## Search over strain along [001] under uniaxial stress for a specified transverse strain of Pd3Bi2Se2 (C2/m)

The aim is to find the strain along [001] under uniaxial stress that brings the transverse strain of Pd3Bi2Se2 (C2/m) to -0.582 %, within a tolerance of 0.060 %. The calculations are carried out with PBEsol in VASP. Calculations could be carried out only at the following settings: -1.5, -0.75, +0.75 and +1.5 %.

At -0.75 %, the result was 0.310 %. Since the value so far is too high and a crystal that is stretched in one direction usually shrinks across it, the search continued with +1.5 %. This run gave -0.617 %. The result agrees with the target of -0.582 % within the tolerance, so no further runs are needed. The search took two runs. For a result of exactly -0.582 %, interpolation between the runs indicates about +1.415 %.